It is to be determined at which strain along [001] under uniaxial stress a minimum direct gap of 1.206 eV ± 0.005 eV is obtained for GeS (Pnma). rev-vdW-DF2 calculations are run in Quantum ESPRESSO for this. Runs can be performed at the following settings only: -2, -1, 0, +1 and +2 %.

The first run is made at 0 %, and 1.145 eV is obtained. This is too low, and with one run it is not yet known which way to go. A second run is made at -1 %, giving 1.126 eV. The value moved away from the target. A run on the other side, at +2 %, gives 1.205 eV. The target of 1.206 eV is met at +2 %, with 1.205 eV. Three runs were needed.